### The pressure required for a target minimum direct gap of Na3Sb (P6_3/mmc)

For Na3Sb (P6_3/mmc), the pressure is sought at which the minimum direct gap comes to 0.533 eV within 0.009 eV. The runs use PBE+D3(BJ) in PySCF 2.15.1. Relaxation of the crystal structures was done first, with r2SCAN. Calculations are available only at the following settings: 0, 0.5, 1 and 1.5 GPa.

The first run, at 0 GPa, gives 0.470 eV. Because the first setting lay at the limit of the range and the value came out too low, only one side is left to search. The run at 0.5 GPa gives 0.530 eV. With this value inside the tolerance, the search is complete after two runs.